The biaxial strain in the (0001) plane at which the elastic constant C13 of ScGaInN3 (P3m1) reaches 97 GPa, within 1 GPa, is determined from PBEsol calculations performed with Quantum ESPRESSO. Runs could be performed at 0, +0.75, +1.5 and +2.25 % only.

The first run, at 0 %, gives 101 GPa. The value from the first run at an extreme setting was found to be too high, which left settings on one side only. +1.5 % was taken next and gave 91 GPa. Linear estimation based on the last two runs gives a setting of about +0.60 %. The run at +0.75 %, the closest available, results in 96 GPa. This result is within the tolerance, so the search was concluded.